Finding a crystal with a chosen minimum optical phonon frequency among crystals that contain indium

We look for a crystal with a minimum optical phonon frequency of 59.34 cm⁻¹, give or take 5.00 cm⁻¹, among 9 crystals that contain indium. The calculations use PET-OMAD-S in UPET 0.3.1 and are done for one candidate at a time.

We start from known values. The volume per atom of each candidate has been calculated before, and the table shows the results.

| candidate | volume per atom (Å³) |
|---|---|
| Ga2In4As3N3 (P3m1) | 19.65 |
| InB2PN2 (P3m1) | 10.98 |
| Li2InIr (F-43m) | 15.14 |
| InAgS2 (P3m1) | 24.16 |
| AlGaIn6As8 (Pm) | 26.88 |
| AlGa2In3P6 (C222) | 22.70 |
| V2In (I4/mmm) | 15.56 |
| ScAlInAs3 (Imm2) | 26.18 |
| In2Pt8Bi (P4/mmm) | 17.17 |

We can be guided by a trend seen before in crystals that contain indium: those with a larger volume per atom mostly have a lower minimum optical phonon frequency.

1. For the first candidate, Li2InIr, we obtain a minimum optical phonon frequency of 151.10 cm⁻¹.
2. This is too high, so we turn to a crystal with a larger volume per atom: InAgS2, with 24.16 Å³. It gives 26.37 cm⁻¹.
3. Drawing a straight line through the last two points, we expect the target near a volume per atom of 21.78 Å³. The closest remaining candidate is AlGa2In3P6, at 22.70 Å³, which yields 67.90 cm⁻¹.

At this point the search stops without a match. From the results so far and the rule that guided the search, the crystal we want should have a volume per atom between 22.70 Å³ and 24.16 Å³, yet none of the untried candidates falls in that range. The closest result came from AlGa2In3P6, with 67.90 cm⁻¹.